**Finding the biaxial strain in the (0001) plane that gives AlGa2As2N (P3m1) a target in-plane stress**

Using Quantum ESPRESSO at the PBE level, we search for the biaxial strain in the (0001) plane that brings the in-plane stress of AlGa2As2N (P3m1) to 1.0 GPa within 0.2 GPa. Within this study, simulations are restricted to -1.5, -0.75, +0.75 and +1.5 %.

The first run, at -1.5 %, gives -2.3 GPa. The value so far is too low. Since more stretching needs more tensile stress, the next run uses +0.75 % and gives 1.1 GPa. This lies within the tolerance of the target, so the search ends after two runs.